A crystal with a substitution energy of 2.897 eV, within 0.100 eV, is sought among 10 cadmium-doped crystals. One candidate at a time is calculated with PBEsol in VASP. For each candidate, the change in volume per atom has been calculated before. These values are summarised in the table that follows.

```
candidate   crystal structure                      defect  change in volume (%)
AlInO3                    R32  Cd-doped, cell of 40 atoms                 0.362
AlAgO2               P6_3/mmc  Cd-doped, cell of 32 atoms                 4.160
AlGaAg2Se4                I-4  Cd-doped, cell of 32 atoms                 1.252
Al2In               CdI2 type  Cd-doped, cell of 27 atoms                 1.212
AlCuO2               P6_3/mmc  Cd-doped, cell of 32 atoms                 2.402
Li2Mg2BiAs              P-4m2  Cd-doped, cell of 24 atoms                 0.369
Li3Sb                P6_3/mmc  Cd-doped, cell of 24 atoms                 0.586
GaNO4                     I-4  Cd-doped, cell of 24 atoms                 4.646
InAuTe2                   R3m  Cd-doped, cell of 28 atoms                 1.495
NaHO                     Pbcm  Cd-doped, cell of 24 atoms                 7.254
```

Earlier results for cadmium-doped crystals show that those with a larger change in volume per atom mostly have a higher substitution energy. This guides the choice among the candidates.

1. Starting with Cd-doped GaNO4, the result is 3.214 eV.
2. Since the value is too high, Cd-doped AlAgO2 is taken next for its smaller change in volume per atom of 4.160 %. The result is 7.535 eV.
3. Cd-doped AlAgO2 does not follow the rule of thumb, as its result moved away from the target. Other factors besides the change in volume per atom play a role. Since the value is too high, Cd-doped AlInO3 is taken next for its smaller change in volume per atom of 0.362 %. The result is 2.856 eV.

This value is within the tolerance. The search ends with this crystal, after three runs.